One at a time, candidates from 10 crystals that contain oxygen are calculated with HSE06 in VASP until one shows a minimum direct gap of 3.452 eV, within 0.100 eV. All structures used here had first been relaxed with PBE. The following table gives the known mean atomic mass of every candidate.

| candidate | structure | mean atomic mass (u) |
|---|---|---|
| MgH4BrClO2 | Cm | 19.52 |
| Mg2ZnO3 | Immm | 27.00 |
| Cd2SnO4 | Pbam | 58.22 |
| ScGaO3 | R3c | 32.54 |
| LuSc2AlO6 | P4/mmm | 38.79 |
| LaTaSn2O6 | C2/m | 65.33 |
| La2TeO2 | I4/mmm | 87.48 |
| Mg2HfTiO6 | Pmm2 | 37.10 |
| ZrHfTiO6 | P3m1 | 45.95 |
| AlInO3 | P6_3/mmc | 37.96 |

Among crystals that contain oxygen, a higher mean atomic mass has mostly gone together with a smaller minimum direct gap in earlier results, and the choice of candidates follows this trend. The first candidate is ScGaO3, whose minimum direct gap comes out as 5.260 eV. The value exceeds the target, so the search moves to a higher mean atomic mass, taking Cd2SnO4 (58.22 u). Its result is 1.891 eV. A straight line through the last two results puts the target at a mean atomic mass of about 46.32 u. Among the crystals left, ZrHfTiO6 comes nearest, with 45.95 u, and it gives 3.495 eV. With this result the search is complete after three runs, and this crystal is the one sought.